Using PBEsol in VASP 6.6.1, we search for the biaxial strain in the (001) plane that brings the density of TaCrO4 (I4_1md) to 7.343 g/cm³, accepting any result within 0.010 g/cm³. The setup allows runs at 0, +1, +2 and +3 % only, and nothing in between.

The first run, at 0 %, gives 7.639 g/cm³. Our current value was too high. Physics helps here: stretching a crystal usually lowers its density. That fixes the side of the next setting, +2 %, and the run there gave 7.448 g/cm³. A linear estimate from the two most recent runs gives about +3.1 %. The nearest available setting is +3 %, which yields 7.350 g/cm³. That meets the target of 7.343 g/cm³ within the tolerance, which ends the search after three runs.

For reference, all of these runs are collected in the following table in the order they were carried out.

| strain (%) | density (g/cm³) |
|---|---|
| 0 | 7.639 |
| 2 | 7.448 |
| 3 | 7.350 |